At which pressure does Nb2Ru9Mo (P4/mmm) have a lattice parameter c of 11.53 Å? A deviation of up to 0.01 Å is accepted. The search uses r2SCAN calculations run in GPAW. Calculations can be performed at 0, 2, 4 and 6 GPa and at no other setting.

A first run at 4 GPa gives 11.56 Å.

The last result was too high. It follows from physics that pressure usually shortens the lattice parameters. The search accordingly proceeds to 6 GPa. The run gives 11.53 Å. The tolerance is met. The search concludes with two runs in total.